# Adjusting pressure to reach a target lattice parameter c in ZrHf (WC type)

For ZrHf (WC type), the pressure is varied until the lattice parameter c comes to 5.0259 Å within 0.0040 Å, with each run calculated by PBEsol in VASP. At present, the calculations can be carried out at 0, 1.5, 3, 4.5 and 6 GPa only.

At 0 GPa, the first result is 5.0640 Å. At present the value is too high. Physics tells us that pressure usually shortens the lattice parameters, so 3 GPa comes next. Its result is 5.0268 Å. That is close enough to 5.0259 Å, and the search stops after two runs.